### Screening crystals that contain aluminium by volume per atom

The aim is to find, among 13 crystals that contain aluminium, one with a volume per atom of 13.33 Å³, within 0.50 Å³. Candidates are calculated one by one with MACE-MPA-0 in MACE 0.3.16.

The table lists the known mean atomic mass of each candidate.

\begin{tabular}{lrr}
\hline
candidate & structure & mean atomic mass (u) \\
\hline
Sr3Al2O6 & I4/mmm & 37.53 \\
AlGa2InAs2N2 & P3m1 & 57.39 \\
Al5Ru & Amm2 & 39.33 \\
Li3AlGa2O6 & P31m & 23.60 \\
NbAl6W & Cmmm & 54.83 \\
AlIn2N3 & Cmc2\_1 & 49.77 \\
YAlN2 & Pmmn & 35.98 \\
TaAl3Cu2 & P4mm & 64.83 \\
Cs2LiAlI6 & P4/mmm & 106.11 \\
TiAl2W3C2 & P-3m1 & 84.67 \\
Al4GaAs5 & R3m & 55.23 \\
SrTiAl2O6 & P-3m1 & 28.54 \\
Al5Ga5C6N2 & P3m1 & 32.42 \\
\hline
\end{tabular}

For crystals that contain aluminium, earlier results show mean atomic mass and volume per atom mostly rising together. A higher mean atomic mass therefore points to a larger volume per atom.

The first run, on AlIn2N3, yields 14.02 Å³. Too high, so the search moves to a lower mean atomic mass and takes Al5Ru (39.33 u), which yields 15.06 Å³. Contrary to the rule, the result for Al5Ru is further from the target. Other factors besides the mean atomic mass play a part, and the search proceeds. Since the result lies above the target, Al5Ga5C6N2 comes next, with a lower mean atomic mass of 32.42 u. Its value is 11.95 Å³. A linear estimate gives a mean atomic mass of about 35.49 u for the target. Among those left, YAlN2 with 35.98 u is closest, and its value is 11.77 Å³. The result for YAlN2 moved away from the target, against the rule of thumb, so the mean atomic mass is not all that counts. The search goes on. A higher mean atomic mass should raise the result, so Sr3Al2O6 (37.53 u) follows and gives 13.24 Å³. This is the crystal the search was looking for.